The candidates are 10 crystals of space group Pm, and the target is a density of 6.75 g/cm³, within 0.08 g/cm³. Calculations with r2SCAN+D3(BJ) in VASP treat them one at a time.

The search can draw on the mean atomic mass, which is known for every candidate:

| candidate | mean atomic mass (u) |
|---|---|
| VMo3Te2S6 | 65.5 |
| NbMo3SeS7 | 57.0 |
| Hf2ReWSe3S5 | 93.7 |
| Ag2AuSn | 132.9 |
| NbRhTe2Se2 | 101.5 |
| Ga2In2Sb3As | 101.2 |
| HfSnTe2Se2 | 118.4 |
| ReMo3Te4S4 | 92.7 |
| Hf2Sn2Te3Se2S3 | 102.6 |
| In2BiSbTe6 | 132.6 |

Earlier results for crystals of space group Pm show that those with a higher mean atomic mass mostly have a higher density, and this guides the choice of candidates. The first candidate is Ga2In2Sb3As, with a density of 5.62 g/cm³. With the result below the target, the search moves to a higher mean atomic mass and takes HfSnTe2Se2 (118.4 u), which gives 6.66 g/cm³. The next candidate, In2BiSbTe6, has a higher mean atomic mass of 132.6 u, chosen because the last result was too low. Its result is 6.74 g/cm³. This is the crystal that matches 6.75 g/cm³, found after three runs.